## Reaching a target density in LaFe2P2 (I4/mmm) by adjusting the biaxial strain in the (001) plane

The target is a density of 6.56 g/cm³ for LaFe2P2 (I4/mmm), with a tolerance of 0.01 g/cm³. Runs with PBE in VASP are made at different values of the biaxial strain in the (001) plane until it is met. The accessible settings are limited to -1.6, -0.8, 0, +0.8 and +1.6 %.

The initial run is made at 0 % and gives 6.53 g/cm³.

So far the value is too low. The relevant fact is that stretching a crystal usually lowers its density. Accordingly, -0.8 % is tried next. Its result is 6.56 g/cm³.

The target of 6.56 g/cm³ is thus met within the tolerance. The search ends after two runs.